This part of the work searches over biaxial strain in the (001) plane for AlRu (CsCl type) until its strain normal to the plane matches 3.0 % to within 0.3 %, using PBEsol calculations in VASP. We can carry out the calculations at -3, -1.5, +1.5 and +3 %, and at no other settings.

The first run, at +3 %, gives -2.5 %.
Our current value is too low, and a crystal that is stretched in a plane usually gets thinner across it. That tells us which side to search, so the next setting was -1.5 %, giving 1.5 %.
The linear estimate from the two most recent runs is about -3.2 %, so we went to the nearest available setting, -3 %. That gives 3.1 %.
That is within the tolerance, so the search ends here after three runs.